The question here is which of 16 crystals that contain zirconium has an effective electron mass of 0.44 mₑ, to within 0.05 mₑ. I calculated the effective electron mass of the candidates one after another with PBEsol, using SIESTA 5.4.2.

Table 1 lists the minimum direct gap of each candidate, taken from earlier calculations.

| candidate | structure | minimum direct gap (eV) |
|---|---|---|
| ZrGeO4 | Cmmm | 1.11 |
| ZrSi3C4 | P3m1 | 0.86 |
| ZrSnPb2Se6 | Cm | 0.70 |
| ZrSnO3 | P4mm | 1.99 |
| Zr3Si3N8 | Pm | 1.86 |
| ZrHfTi2O8 | Pm | 3.09 |
| Zr4HfO10 | R-3m | 3.65 |
| ZrHf2TiO8 | P2 | 3.00 |
| Mg2ZrTiO6 | P4/mmm | 1.13 |
| KLaZr2O6 | Amm2 | 3.26 |
| BaZrAl2O6 | P4/mmm | 2.08 |
| MgZr2O5 | Cmcm | 4.38 |
| Ba4ZrTiSn2O12 | I4/mmm | 1.79 |
| ZrPt2SnS8 | C2/m | 0.61 |
| Sr2ZrHfO6 | I4/m | 3.87 |
| ZrSn3S8 | R-3m | 0.47 |

Among crystals that contain zirconium, a larger minimum direct gap has in earlier calculations mostly gone together with a larger effective electron mass, and I relied on this to choose the next candidate.

I started the search with KLaZr2O6, whose effective electron mass came out as 0.61 mₑ. With the result too high, I selected ZrHfTi2O8, which has a smaller minimum direct gap of 3.09 eV. It yielded 1.57 mₑ. With ZrHfTi2O8, the value went the wrong way, despite the rule of thumb. I conclude that the minimum direct gap is not all that counts, and I continued with the remaining candidates. Since the result is above the target, the next candidate was ZrSn3S8, with a smaller minimum direct gap of 0.47 eV. This gave 0.40 mₑ. With this result inside the tolerance, I identified this crystal as the one sought.